At which biaxial strain in the (0001) plane does the mean nearest-neighbour distance of GeTe (R3m) reach 2.801 Å, give or take 0.002 Å? Calculations with PET-OMAD-S in UPET can answer that. Results can be obtained for -3, -2, -1 and 0 % and nothing in between.

We start at 0 % and get 2.837 Å. With the current value too high, we can use a simple physical fact. Stretching a crystal usually moves its atoms apart. Following this, the search moves to -2 % and obtains 2.812 Å. The last two runs, joined by a straight line, reach the target at roughly -2.9 %. So the next run is at -3 %, the nearest setting available, giving 2.801 Å. With this result inside the tolerance, the search is complete after three runs.